Finding the pressure at which Ta (bcc) reaches a target density

The question is at what pressure the density of Ta (bcc) equals 18.52 g/cm³, give or take 0.10 g/cm³. Each run is an LDA calculation in the unnamed code. The available settings are -2, -1, 0, 0.9, 2.1, 4.5, 9, 15, 22.5 and 30 GPa, and no others.

We start at 0 GPa and get 17.44 g/cm³.

So far the result is too low. We know that pressure raises the density. That points to 15 GPa, which gives 18.55 g/cm³.

So the setting is 15 GPa, giving 18.55 g/cm³ against a target of 18.52 g/cm³. In total the search took two runs.

By interpolation between the runs, the exact target of 18.52 g/cm³ would lie at about 14.595 GPa.